Using VASP 6.6.1 at the PBEsol level, we search for the biaxial strain in the (001) plane at which the density of SiGe9 (I-4m2) equals 4.896 g/cm³ within 0.010 g/cm³. Calculations could be carried out only at -2.4, -1.2, 0, +1.2 and +2.4 %.

At 0 %, the first result is 5.040 g/cm³.

The current value is too high. As stretching a crystal usually lowers its density, the appropriate next setting is +2.4 %, for which the calculation returned 4.897 g/cm³. With this result inside the tolerance, the search is complete after two runs in total.